This example searches 9 crystals of space group P2_1/c for a band gap of 2.73 eV, within 0.10 eV. Using GPAW with PBE0@PBE, we calculate the candidates one by one. These calculations start from structures that had been relaxed with PBE, not with the method used for the values themselves.

Each candidate's mean atomic mass is known in advance. The values are as follows.

```
candidate	mean atomic mass (u)
ZnGeN2	41.5
HfSnO4	60.2
LaAgTeS	101.6
YNbO4	41.0
HfO2	70.2
SrMgTe4	103.7
CaMgTe4	95.8
TaNO	70.3
BaMgTe4	112.0
```

For crystals of space group P2_1/c, a higher mean atomic mass has mostly gone together with a smaller band gap in earlier results. We use this to decide which candidate to try. The search starts with YNbO4, which gives 4.75 eV. This is too high, so a crystal with a higher mean atomic mass comes next: TaNO, with 70.3 u. It gives 3.96 eV. This is above the target. A higher mean atomic mass should help. CaMgTe4 has a mean atomic mass of 95.8 u, and its result is 2.77 eV. Since the result lies within the tolerance of the target, this is the crystal we were searching for.